Calculations with r2SCAN+rVV10 in the unnamed plane-wave code are carried out at several settings of biaxial strain in the (010) plane in order to determine where the density of ZrHf3O8 (Pmm2) reaches 9.296 g/cm³, within 0.030 g/cm³. Runs can be carried out at -1.5, 0, +1.5 and +3 % only.

An initial calculation at 0 % yields 9.463 g/cm³.

With the value too high, the relation that stretching a crystal usually lowers its density determines the side on which to continue. The run at +3 % returns 9.133 g/cm³.

On a linear estimate from the last two runs, the target lies near +1.5 %. The closest setting available is +1.5 %, and the result there is 9.297 g/cm³.

This value agrees with the target of 9.296 g/cm³ within the tolerance, so no further run is required.